Searching crystals of space group C2/m that contain tellurium for a given bulk modulus

Calculations with PET-OMat-S, run in UPET, are made one candidate at a time to find which of 8 crystals of space group C2/m that contain tellurium reaches a bulk modulus of 64 GPa, within 1 GPa. For each candidate, the mean nearest-neighbour distance is already available from earlier calculations.

```
candidate  mean nearest-neighbour distance (Å)
Sn7TeSe6                                  3.03
Mg6TeSe5                                  2.73
Ni5Te8                                    2.60
Pb7Te2S5                                  3.01
Ge5TeSe4                                  2.80
Sn5TeSe4                                  3.02
Pb5TeSe4                                  3.11
Al2GaTe3                                  2.87
```

Among crystals of space group C2/m that contain tellurium, a larger mean nearest-neighbour distance mostly goes with a lower bulk modulus, according to earlier results. The search uses this to choose the next candidate.

For Mg6TeSe5, the first candidate, the calculated bulk modulus is 55 GPa.

The result lies below the target. The next candidate therefore has a smaller mean nearest-neighbour distance: Ni5Te8, at 2.60 Å, which gives 64 GPa.

This is the crystal that was sought, and no further candidates need to be checked.